# Looking among crystals of three elements for one with the wanted effective electron mass

The question here is which of 11 crystals of three elements has an effective electron mass of 0.27 mₑ, within 0.01 mₑ. The effective electron mass is calculated with PBEsol in VASP, one candidate at a time. The table below lists the minimum direct gap for each candidate, taken from earlier calculations.

| candidate | structure | minimum direct gap (eV) |
|---|---|---|
| MgZn2Se3 | P3m1 | 1.433 |
| Al5Sb3Te3 | Pmm2 | 0.812 |
| Y2HfO5 | Cmcm | 4.371 |
| K3TeF | Pm-3m | 2.452 |
| Al3InO6 | R3 | 3.765 |
| GaB4P5 | Cm | 0.505 |
| MgZn2O3 | Cc | 1.535 |
| Pb5Te2Se3 | R-3m | 0.372 |
| YInN2 | I4_1/amd | 1.411 |
| Ag3AsS3 | R3c | 1.406 |
| ScGa5N6 | Cm | 2.155 |

In earlier results for crystals of three elements, the ones with a larger minimum direct gap were mostly also the ones with a larger effective electron mass, and that guided the order of the search.

The first candidate was MgZn2Se3, with an effective electron mass of 0.12 mₑ. That is too low, so the next candidate has a larger minimum direct gap: K3TeF, with 2.452 eV. It gave 0.27 mₑ. Since that is close enough to 0.27 mₑ, this crystal is the one the search was meant to find, and the search ends after two runs.